# Searching crystals of three elements for a chosen effective electron mass

Which of 8 crystals of three elements gives an effective electron mass of 0.12 mₑ? We accept results within 0.01 mₑ. Calculations use LDA in CP2K, one candidate at a time. The geometries come from an earlier relaxation with PBEsol.

For each candidate, the minimum direct gap is known from earlier calculations. The table lists these values.

```
candidate        minimum direct gap (eV)
Al6Sb5As (Pm)                       0.71
LaP3O8 (Cm)                         4.56
Sc2InN3 (C2/m)                      1.22
ScInO3 (R3c)                        2.75
GaInO3 (R3c)                        1.72
CsRb3Se6 (Cm)                       0.82
AlSbO4 (P3_121)                     2.69
ScIn3O6 (R3)                        2.22
```

Earlier results for crystals of three elements show a trend. Those with a larger minimum direct gap mostly have a larger effective electron mass. We use this to guide the choice.

The search begins with AlSbO4, which gives 0.47 mₑ. Too high. We move to a smaller minimum direct gap and try GaInO3 (1.72 eV). The result is 0.18 mₑ. From a linear estimate, the target sits at a minimum direct gap of about 1.52 eV. Sc2InN3 (1.22 eV) is the closest candidate left. We get 0.40 mₑ. The result for Sc2InN3 moved away from the target, against the rule of thumb. So the minimum direct gap is not all that matters. Since the value is too high, we look for a smaller minimum direct gap. Al6Sb5As has 0.71 eV. It gives 0.13 mₑ. The result is close enough to the target. So this crystal is the one we wanted.